From a set of 10 crystals that contain cobalt, a crystal with a formation energy of -0.403 eV/atom (tolerance 0.020 eV/atom) is sought. The calculations are carried out with WC in SIESTA 5.4.2, for one candidate at a time. The following table lists the candidates together with their mean atomic mass, which is already known.

```
candidate,mean atomic mass (u)
NbCo6W (P-6m2),79
MnFeCo3Pt3 (R-3m),109
CoCuW6 (Pm-3),153
CoCuSn2 (Pnnm),90
Ti2Co (antifluorite),52
CoAg (P4/mmm),83
Al2CoCu (P4/mmm),44
In2Co2NiAu (P3m1),101
TiCoNi2Ge4 (Pm),64
ZrHfCo4Si3Ge (Amm2),66
```

The search is guided by earlier results for crystals that contain cobalt: in these, a higher mean atomic mass is mostly accompanied by a higher formation energy.

The search begins with MnFeCo3Pt3, for which the calculated formation energy is -0.082 eV/atom. With the value too high, NbCo6W is chosen next for its lower mean atomic mass of 79 u. The calculation returns -0.177 eV/atom. That is too high, so the next candidate has a lower mean atomic mass: Ti2Co, at 52 u. It gives -0.023 eV/atom. The calculation for Ti2Co does not follow the rule of thumb, as the result moves away from the target. Other factors besides the mean atomic mass therefore play a part, and further candidates are examined. With the value too high, Al2CoCu is chosen next for its lower mean atomic mass of 44 u. The calculation returns -0.397 eV/atom. This crystal therefore meets the target of -0.403 eV/atom within the tolerance and is the one sought.